### Searching sheets that contain bromine for a wanted ionisation energy

Our question: which of 12 sheets that contain bromine has an ionisation energy of 6.287 eV, within 0.050 eV? We calculate the ionisation energy for one candidate at a time, with PBE in GPAW.

We already know the band gap of every candidate from earlier calculations. Here they are.

| candidate | band gap (eV) |
|---|---|
| TiCdBrCl5 | 1.8 |
| ZrBrN | 1.8 |
| Mg2SnBr6 | 3.0 |
| BiSbBr6 | 2.6 |
| TiBrN | 0.6 |
| CaBr2 | 5.0 |
| Pb3Br4Cl2 | 2.8 |
| ZnSiBr6 | 2.3 |
| SrCdBr4 | 3.2 |
| ZrHfBr2N2 | 1.8 |
| GaAuBr4 | 0.7 |
| MgCdHg2Br8 | 2.2 |

We can use a trend seen in sheets that contain bromine. Those with a larger band gap mostly have a higher ionisation energy. We start with Pb3Br4Cl2. The result is 7.080 eV. Since the value exceeds the target, the next candidate should have a smaller band gap. This is TiCdBrCl5, at 1.8 eV, which yields 7.551 eV. This is a setback. TiCdBrCl5 took us away from the target, against the rule of thumb. The band gap alone does not decide the result. We go on. Since the value exceeds the target, the next candidate should have a smaller band gap. This is TiBrN, at 0.6 eV, which yields 6.312 eV. That is our crystal. In total we made three runs.